### Which of the films with (010) faces that contain tellurium has the electron affinity we want

Among 12 films with (010) faces that contain tellurium, we want the one that reaches an electron affinity of 4.11 eV, within 0.04 eV. We compute the electron affinity with HSE06@PBE in GPAW, one crystal after another. Before these calculations, we relax the crystal structures with a different method, PBEsol. From earlier calculations we already have the band gap of each candidate, and we put them in a table.

| candidate | crystal structure | film | band gap (eV) |
|---|---|---|---|
| Ge4SnTe5(010) | Cm | 6.3 Å | 0.6 |
| Ge2TeS(010) | Cm | 6.0 Å | 1.0 |
| Ge3Sn2Te3S2(010) | Cm | 4.1 Å | 1.4 |
| Ge2SnTe3(010) | Cm | 4.2 Å | 0.9 |
| Ge3TeSeS(010) | Cm | 7.9 Å | 1.2 |
| Ge3Sn3Te3SeS2(010) | Cm | 12.4 Å | 1.1 |
| Ge4Te2SeS(010) | Cm | 10.0 Å | 1.0 |
| Bi3SbTe3S3(010) | Cm | 4.2 Å | 2.4 |
| RuTe2(010) | Pnnm | 6.4 Å | 0.3 |
| Cd3TeSeS(010) | Cm | 4.3 Å | 2.8 |
| RbHfAgTe3(010) | P2_1/m | 8.3 Å | 1.9 |
| Ge4SnTe3Se2(010) | Cm | 8.2 Å | 1.0 |

Among films with (010) faces that contain tellurium, a larger band gap mostly goes with a smaller electron affinity, judging by earlier results. That guides our choice here.

Our first calculation, for Cd3TeSeS(010), gives an electron affinity of 3.37 eV.

Since we're below the target, we try RbHfAgTe3(010), with its smaller band gap of 1.9 eV. It gives 3.10 eV.

The rule of thumb fails for RbHfAgTe3(010), whose result moves away from the target. We note that band gap isn't all that counts and keep going. Since we're below the target, we try RuTe2(010), with its smaller band gap of 0.3 eV. It gives 4.75 eV.

We take a linear estimate through the last two results: a band gap of about 0.9 eV. The best match left is Ge2SnTe3(010), at 0.9 eV, which gives 3.64 eV.

The linear estimate from our last two results points to a band gap of about 0.6 eV. We take Ge4SnTe5(010), nearest at 0.6 eV, and get 4.12 eV.

Here we find it: this is the crystal we are after.